Out of 10 crystals that contain vanadium, the aim was to find one with a formation energy of -2.0247 eV/atom, allowing 0.0400 eV/atom. Candidates were calculated one after another with PBEsol in VASP.

The mean nearest-neighbour distance of each candidate was already known from earlier calculations and is listed below.

| candidate | mean nearest-neighbour distance (Å) |
|---|---|
| Ta2NbVC2 (P3m1) | 2.13 |
| HfVCN (P3m1) | 2.13 |
| TiTaVC3 (Imm2) | 2.12 |
| BiVO4 (I4_1/amd) | 1.83 |
| Zr2V3Ni (R-3m) | 2.65 |
| Ta2VCo6Ni3 (R3m) | 2.43 |
| Ta3VS10 (P-4) | 2.21 |
| HfV2CN2 (P3m1) | 2.10 |
| RbVO2 (P4/mmm) | 2.41 |
| V4GeSn3 (P2/m) | 2.56 |

For crystals that contain vanadium, earlier results indicated that a larger mean nearest-neighbour distance mostly went with a higher formation energy. We used this to choose among the candidates. The search started with Ta2VCo6Ni3. Its formation energy was -0.2851 eV/atom. The last value exceeded the target, so BiVO4, with its smaller mean nearest-neighbour distance of 1.83 Å, was calculated next, giving -2.0500 eV/atom. With the value inside the tolerance around the target of -2.0247 eV/atom, this crystal was the answer, found after two runs.